Finding a set minimum direct gap among films with (10-11) faces

The question is which of 14 films with (10-11) faces reaches a minimum direct gap of 3.27 eV, within 0.09 eV. Each candidate is calculated in turn, with r2SCAN in the unnamed plane-wave code.

Earlier calculations give the mean nearest-neighbour distance of each candidate. The table lists them.

```
candidate           crystal structure                     film  mean nearest-neighbour distance (Å)
Zr2Ge4SO11(10-11)                   –   12 Å, S at the surface                                 1.89
BaCd2As2(10-11)                 P-3m1                    6.9 Å                                 2.74
Li2Nb2SO5(10-11)                    –    9 Å, S at the surface                                 1.94
LiNbO3(10-11)                       –    9 Å, O at the surface                                 1.88
Zr2Ge4SeO11(10-11)                  –  12 Å, Se at the surface                                 1.90
CaSnO3(10-11)                     R-3                    9.1 Å                                 2.06
MgGeO3(10-11)                     R-3                   12.3 Å                                 1.86
SrMg2As2(10-11)                 P-3m1                    6.8 Å                                 2.72
Li2Nb2SeO5(10-11)                   –   9 Å, Se at the surface                                 1.96
ScInO3(10-11)                     R-3                   13.2 Å                                 2.04
TiZnO3(10-11)                     R-3                   12.5 Å                                 1.87
SrTa2O6(10-11)                  P-31m                   10.4 Å                                 1.97
ZrGe2O6(10-11)                      –   12 Å, O at the surface                                 1.87
Hf2CN4(10-11)                   P-3m1                   14.2 Å                                 1.71
```

Earlier results for films with (10-11) faces show a trend. Those with a larger mean nearest-neighbour distance mostly have a smaller minimum direct gap. This guides the choice of candidates. The search starts with Li2Nb2SO5(10-11). Result: 2.91 eV. Below the target. Next candidate: MgGeO3(10-11), with a smaller mean nearest-neighbour distance of 1.86 Å. Result: 3.19 eV. The result is within the tolerance. This crystal is the answer. The search took two runs.